# Selecting from crystals that contain lead on the basis of effective electron mass

Among 13 crystals that contain lead, the aim is to find one with an effective electron mass of 0.81 mₑ, within 0.03 mₑ, by calculating the effective electron mass with r2SCAN in VASP for one candidate after another. The crystal structures had been relaxed with PBE before these calculations. Listed below is the minimum direct gap of each candidate, taken from earlier calculations.

```
candidate    structure  minimum direct gap (eV)
CdPbTe2            R3m                    1.415
ZrHfPb2O6         P4mm                    2.857
SnPb4Se5        I4/mmm                    0.355
CaZrTiPbO6       F-43m                    2.918
NbPb2SbO6         Amm2                    1.800
GePb4Te2Se3         Cm                    0.670
SnPbTeS            R3m                    0.477
Pb2TeS              Pm                    0.786
HfAl2PbO6          R32                    3.530
La2HfPbO6          R-3                    3.070
Sn4PbTe4S          R3m                    0.380
ZrHfPb2O6          R3m                    3.502
HfPbO3            Pbam                    3.168
```

Earlier results for crystals that contain lead show that those with a larger minimum direct gap mostly have a larger effective electron mass, which guides the choice among these candidates.

Calculated first, La2HfPbO6 gives 1.93 mₑ.

Next, because the value is too high, comes SnPb4Se5, whose minimum direct gap of 0.355 eV is smaller. Its result is 0.14 mₑ.

A straight line through the last two results puts the target at a minimum direct gap of about 1.371 eV. Of those left, CdPbTe2 comes nearest (1.415 eV), and it gives 0.50 mₑ.

With the result below the target, NbPb2SbO6 is chosen for its larger minimum direct gap of 1.800 eV. It gives 0.82 mₑ.

Since this is within the tolerance of the target value, this crystal is the one that was looked for, found after four runs.